The question was what strain along [0001] under uniaxial stress brings the Fermi velocity of GaAgTeSe (P3m1) to 6.43 ×10⁵ m/s, give or take 0.01 ×10⁵ m/s. I searched for the answer with PBEsol in GPAW. Runs are possible only at -2.4, -1.6, -0.8 and 0 %.

At 0 %, the first result was 6.48 ×10⁵ m/s. The value from my first run was too high, and that run had used the last setting available in that direction. That left one side only, so I tried −1.6 % and got 6.43 ×10⁵ m/s. That falls within the tolerance, so I did not need further runs. It took two runs in all.